Here the search runs over 8 crystals of space group Fmm2. The aim is a Young's modulus of 48.36 GPa, within 2.00 GPa, and each candidate is calculated separately with PBEsol in VASP 6.6.1. For each candidate, the volume per atom is already known from previous calculations, and the table below gathers them.

| candidate | volume per atom (Å³) |
|---|---|
| Ga2Ag2TeSe3 | 25.6 |
| Si3Sn | 24.5 |
| Zn2Cd2SeS3 | 22.7 |
| Al2Ga2SbAs3 | 24.2 |
| CsRbPt3S4 | 25.7 |
| Si3Pb | 25.6 |
| Si3Ge | 21.8 |
| Mg6SbAs2P | 24.3 |

In earlier results for crystals of space group Fmm2, the crystals whose volume per atom is larger mostly have a Young's modulus that is lower. This trend guides the choice.

First we calculate Si3Ge, which gives 110.48 GPa. Since the value is too high, the next candidate is Ga2Ag2TeSe3, with a larger volume per atom of 25.6 Å³. Its result is 47.58 GPa. Since the result is within the tolerance, the search has found its crystal.